The density of Al3Ga3AsP5 (P1) was to be brought to 3.398 g/cm³, within 0.004 g/cm³, by choice of the pressure. The runs used PBE in VASP. The set of settings was fixed in advance at 0, 0.5, 1, 1.5 and 2 GPa, so runs could be made at these values only.

The first run, at 1.5 GPa, gave 3.442 g/cm³.
The next setting, 0.5 GPa, was chosen on the side indicated by the fact that pressure raises the density, as the value so far was too high. It gave 3.400 g/cm³.
This was close enough to 3.398 g/cm³, and the search was closed after two runs.